## Crystals that contain indium screened by band gap

Here we search 13 crystals that contain indium for a band gap of 2.66 eV. The tolerance is 0.10 eV. We calculate one candidate after the other with AM05 in SIESTA 5.4.2. Before these calculations, the structures had been relaxed with PBE. Each candidate comes with a known mean atomic mass, listed here:

| candidate | structure | mean atomic mass (u) |
|---|---|---|
| LiInBr2 | P4/mmm | 70.39 |
| YAl4Ga2InO12 | R3 | 32.15 |
| Ga5In3Sb8 | Pm | 104.20 |
| NbInPb2O6 | Amm2 | 71.81 |
| In2CoAu6Pd | P3m1 | 157.68 |
| In2CuAu6Pd | P3m1 | 158.14 |
| Al3InP4 | P-43m | 39.96 |
| Sc3AlIn2N6 | P3m1 | 39.63 |
| In5AsP4 | R3m | 77.29 |
| In2AgAu6Pd | P3m1 | 162.57 |
| La4InSi4Sn | P4/m | 90.15 |
| Al3InP4 | Amm2 | 39.96 |
| InCuSe2 | I-42d | 84.08 |

Among crystals that contain indium, a higher mean atomic mass mostly goes with a smaller band gap, according to earlier results. That helps us pick the next candidate.

1. Our first calculation is for NbInPb2O6. It gives 2.51 eV.
2. This is too low, so we go to a crystal with a lower mean atomic mass. That is LiInBr2, with 70.39 u. Its result is 1.21 eV.
3. The result for LiInBr2 moved away from the target. That goes against the rule of thumb. So the mean atomic mass is not all that counts. The search goes on. We are below the target. So we look for a lower mean atomic mass. YAl4Ga2InO12, at 32.15 u, gives 2.71 eV.

This is the crystal we were looking for.